### Finding the biaxial strain in the (0001) plane that gives MgZn4O5 (R3m) a target density

The aim is to find the biaxial strain in the (0001) plane that brings the density of MgZn4O5 (R3m) to 5.14 g/cm³, within 0.01 g/cm³. Each run is a rigid-ion Morse calculation in LAMMPS 22 Jul 2025. For reference, the available settings are -0.5, 0, +0.5 and +1 %, and no others.

The search starts at -0.5 %, with a result of 5.20 g/cm³. The value so far is too high. Since stretching a crystal usually lowers its density, the next run moves to +0.5 %, which gives 5.14 g/cm³. This lies within the tolerance, so the search ends after two runs.